### Crystals of space group Pmm2: search by maximum zone-centre phonon frequency without LO shift

Which of 13 crystals of space group Pmm2 has a maximum zone-centre phonon frequency without LO shift of 751.1 cm⁻¹, within 40.0 cm⁻¹? We calculate the maximum zone-centre phonon frequency without LO shift one candidate at a time with PET-MAD-S 1.6+D3(BJ) in UPET. The following table gives the mean atomic mass, known in advance, for each candidate.

```
candidate	mean atomic mass (u)
YSc3In2N6	44.8
Be3HgSe2S2	56.2
Al6Sb2As3P	55.1
GaInAsP	72.6
Cs2Ca2Br3Cl3	69.2
YSc3Ga2N6	37.3
Mg3HgSe2S2	61.9
AlB7P4N4	17.7
YSc3Al2N6	30.1
W3MoTe4Se4	122.8
InB7P4N4	23.2
Cd2Hg2SeS3	100.1
SrPbAsBr	112.4
```

The choice of candidates follows earlier results for crystals of space group Pmm2, in which those with a higher mean atomic mass mostly show a lower maximum zone-centre phonon frequency without LO shift.

First comes SrPbAsBr, with a result of 182.9 cm⁻¹. The value falls short, and Mg3HgSe2S2 (mean atomic mass 61.9 u, which is lower) comes next, giving 370.1 cm⁻¹. We need a higher result, so we take YSc3Al2N6, with a lower mean atomic mass of 30.1 u. The calculation gives 762.4 cm⁻¹. That makes this crystal the one we want, and we stop here.